The target is a volume per atom of 13.66 Å³, within 0.10 Å³, among 8 crystals that contain oxygen. Calculations with MACE-MPA-0 in MACE were done for one candidate at a time. For each candidate, the known mean atomic mass is shown in the table below.

```
candidate   structure  mean atomic mass (u)
ZnBeO2          I-42d                  26.6
Y2CrCoO6        P-6m2                  38.5
Nb3GeO8        P4/mmm                  39.9
Zn3SO2         Cmc2_1                  43.4
Lu3GaO6            Cm                  69.1
BaSrSnPbO6      F-43m                  64.7
CaLiNbPbO6      F-43m                  44.3
LiInO2       I4_1/amd                  38.4
```

For crystals that contain oxygen, earlier results suggest that a higher mean atomic mass usually goes with a larger volume per atom. This trend helped to decide which candidate to try next.

For the first candidate, ZnBeO2, the volume per atom is 9.34 Å³.

The value is below the target, so the next candidate has a higher mean atomic mass. This is Lu3GaO6 (69.1 u), which gives 13.60 Å³.

The result is within the tolerance of the target, which means this is the crystal being looked for. The search took two runs.